Let's search 15 crystals that contain magnesium for one whose shear modulus comes to 27 GPa, within 3 GPa, calculating one candidate at a time with PBEsol in VASP 6.6.1.

Here is the formation energy for every candidate, taken from earlier calculations:

| candidate | formation energy (eV/atom) |
|---|---|
| MgZn3Si4O12 (C2) | −2.47 |
| MgTa2O6 (Amm2) | −2.73 |
| Li4Mg4BiAs3 (P-43m) | −0.64 |
| Mg3Ag2S4 (P-43m) | −0.88 |
| MgSiO3 (R3c) | −2.77 |
| MgZnSi2Sb2As2 (C2) | −0.06 |
| Mg4Se3S (Pm-3m) | −1.31 |
| MgHf2ZnO6 (R3) | −2.99 |
| Ca2MgSbN (P4/mmm) | −1.02 |
| Mg2Zn4Te3S3 (Cm) | −0.70 |
| MgSiO3 (R-3c) | −2.63 |
| MgZnCd2O4 (R3m) | −1.51 |
| Mg3BiH3 (Pm-3m) | 0.33 |
| Ca3MgO4 (P4/mmm) | −2.93 |
| Mg6TeSe5 (C2/m) | −1.18 |

Here is what guides the choice: among crystals that contain magnesium, a higher formation energy mostly goes with a lower shear modulus, going by earlier results. The search opens with Ca3MgO4, with a shear modulus of 84 GPa. The value is too high. A crystal with a higher formation energy is taken next, Ca2MgSbN (−1.02 eV/atom), and gives 56 GPa. That is too high, so a crystal with a higher formation energy comes next: MgZnSi2Sb2As2, with a formation energy of −0.06 eV/atom. It gives 28 GPa. That matches 27 GPa, so the search ends here after three runs.